Finding the biaxial strain in the (001) plane at which Si5GeN8 (Pm) has the desired minimum direct gap

This search concerns Si5GeN8 (Pm): which biaxial strain in the (001) plane brings its minimum direct gap to 3.89 eV, within 0.03 eV? Each run is a calculation with LDA in CP2K. The crystal structures had been relaxed beforehand with a different method, PBEsol. Runs may be made at -2, -1, 0, +1 and +2 %. No other settings are possible.

The initial run at -2 % gives a value of 4.44 eV. Since the first run was made at an extreme setting and returned a value that was too high, the search can continue in one direction only. The next run used 0 % and gave 4.18 eV. By a linear estimate from the last two runs, the target lies near +2.2 %. The closest available setting, +2 %, gives 3.90 eV. This agrees with the target of 3.89 eV within the tolerance. The search stops.